Finding the share of Pd replaced by Pt at which LaPd5 (P6/mmm) reaches a wanted formation energy

This search targets a formation energy of −0.6603 eV/atom (within 0.0090 eV/atom) for LaPd5 (P6/mmm), varying the share of Pd replaced by Pt. All runs use PBEsol in VASP. Runs can be performed at 0, 40, 60, 80 and 100 %, but not at any intermediate setting.

A first run at 40 % gives −0.6090 eV/atom. Too high so far. To see which way to move, we add a run at 80 %, giving −0.6971 eV/atom. A linear estimate from the last two results points to about 63 %, so we run at 60 % and obtain −0.6541 eV/atom. That result meets the target of −0.6603 eV/atom within the tolerance, and we stop after three runs.